We want to find the thickness of a film with (010) faces at which NiCu5 (C2/m) has a mean nearest-neighbour distance of 2.4316 Å, give or take 0.0030 Å. To find it, we run MEAM calculations in LAMMPS 22 Jul 2025. The available settings are limited to 3.8, 7.5, 11.3 and 15.1 Å.

Starting at 15.1 Å, the result is 2.5015 Å. The value from the first run, made at one end of the range of settings, is too high. The remaining candidates all lie on one side of it. Taking 11.3 Å next, we get 2.4907 Å.

That moved toward the target without reaching it. The next run is further on, at 7.5 Å, and gives 2.4707 Å. Still short of the target, though closer. Going further, to 3.8 Å, we obtain 2.4324 Å. The result is close enough to the target, so we are done after four runs.